Target: a lattice parameter c of 2.9420 Å for Ge3N4 (P6_3/m), within 0.0100 Å. Setting varied: share of Ge replaced by Si. Method: MACE-MPA-0+D3(BJ) in MACE 0.3.16. Values are available at 0, 33.3, 50, 83.3 and 100 %. Other settings have no entries.

The first run, at 0 %, gives 3.1072 Å.

The first result, from an end setting, was too high. Settings on one side are all that is left. We try 33.3 % next. The result is 3.0376 Å.

A straight line through the last two runs reaches the target at about 79 %. The nearest available setting is 83.3 %. It gives 2.9353 Å.

The target is met within the tolerance. The search ends after three runs.